Sought is a crystal among 11 crystals of space group R3m that contain silicon whose elastic constant C13 lies within 4.0 GPa of 149.0 GPa. Calculations use MACE-MPA-0 in MACE 0.3.16, one candidate after another. The formation energy of each candidate is known from earlier calculations:

```
candidate,formation energy (eV/atom)
CoNi2Ru2Si10,-0.3689
ZrSi4C5,-0.0934
NbSiC2,0.0548
Si5Sn3,0.1411
CoNiRu2Si8,-0.3591
TaSi7C8,-0.1852
Si4Ge7Sn3,0.0791
Si7GeC8,-0.1838
SiGe3Sn6,0.0889
Ta2Nb2SiC3,-0.5284
Cu4SiP10,-0.0976
```

Earlier results for crystals of space group R3m that contain silicon show that those with a higher formation energy mostly have a lower elastic constant C13. This guides the choice of the next candidate. For Si5Sn3, the first candidate, the calculation gives 48.3 GPa. To bring the value up, CoNiRu2Si8 is taken next, since its formation energy is lower (-0.3591 eV/atom). The result is 151.5 GPa. The search therefore ends here, after two runs, with the crystal that reaches 149.0 GPa.